Using vdW-DF-cx in SIESTA 5.4.2, the band gap of 9 crystals that contain bismuth is calculated one candidate at a time until one lies within 0.020 eV of 0.507 eV. Before these calculations, all structures had been relaxed with rVV10.

Each candidate's mean atomic mass is known beforehand and is given here.

| candidate | mean atomic mass (u) |
|---|---|
| GeBi2Sb2Se7 (P3m1) | 107 |
| Au2Bi2PNCl2 (R3m) | 116 |
| GeBi2Te2S2 (R3m) | 116 |
| AuBiPCl (R3m) | 118 |
| GeBi2Sb2Te7 (P3m1) | 136 |
| GeBi3SbS7 (P3m1) | 87 |
| GeBi2Sb2S7 (P3m1) | 80 |
| AuBiNCl (R3m) | 114 |
| NbPb2BiO6 (Pmm2) | 81 |

For crystals that contain bismuth, earlier results indicate that the band gap is mostly smaller where the mean atomic mass is higher. The choice of candidates follows this.

We start with AuBiPCl, which gives 0.000 eV.

The value is too low, so we turn to GeBi3SbS7, whose mean atomic mass is lower at 87 u. Its result is 0.521 eV.

This crystal meets the target of 0.507 eV within the tolerance, and the search stops.